The task is to find, among 9 crystals of three elements, a crystal whose mean nearest-neighbour distance is 2.1316 Å, allowing a deviation of 0.0300 Å. We calculate the candidates one after another with MACE-MPA-0 in MACE.

The following table lists the known mean atomic mass of each crystal.

```
candidate   structure  mean atomic mass (u)
Na3ScCl6       P2_1/c                    33
Ti8Si5Ge3          Cm                    46
Mg5CuO6          Cmmm                    23
Ge3SeS2          Immm                    60
TiCrH            Amm2                    34
K5Sr2Bi3       I4/mmm                   100
Ta2Al9W          Fmmm                    66
Co3Ir2Si10       C2/m                    56
SiGeC            P3m1                    38
```

For crystals of three elements, earlier results suggest a simple rule: where the mean atomic mass is higher, the mean nearest-neighbour distance is mostly larger as well. We let this rule guide the search.

We begin with Ti8Si5Ge3. Its mean nearest-neighbour distance comes out as 2.5351 Å.

This is too high, so we next choose a crystal with a lower mean atomic mass: Na3ScCl6, whose mean atomic mass is 33 u. It gives 2.6021 Å.

This is a step in the wrong direction, although the rule of thumb suggested otherwise. The mean atomic mass is clearly not all that counts, as the case of Na3ScCl6 shows. Since the value is too high, the next candidate should have a lower mean atomic mass. We take Mg5CuO6 (23 u) and find 2.1199 Å.

This crystal therefore meets the target of 2.1316 Å, and the search is complete. It took three runs.